Finding the right biaxial strain in the (001) plane for a chosen volume per atom in CdSe (zinc blende)

At which biaxial strain in the (001) plane does the volume per atom of CdSe (zinc blende) reach 28.270 Å³, within 0.020 Å³? Calculations with PBEsol in Quantum ESPRESSO can answer this. Runs were possible at a fixed set of settings only. These were -1, -0.5, 0, +0.5 and +1 %.

The search begins at 0 %, with a result of 28.122 Å³. The search tries +0.5 % next and gets 28.196 Å³. The reason for this choice is simple. The value was too low, and stretching a crystal usually gives it more volume. Draw a straight line through the last two points. It reaches the target near +1.00 %. At +1 %, the nearest option, the result is 28.275 Å³. This is close enough to the target of 28.270 Å³. The search stops after three runs.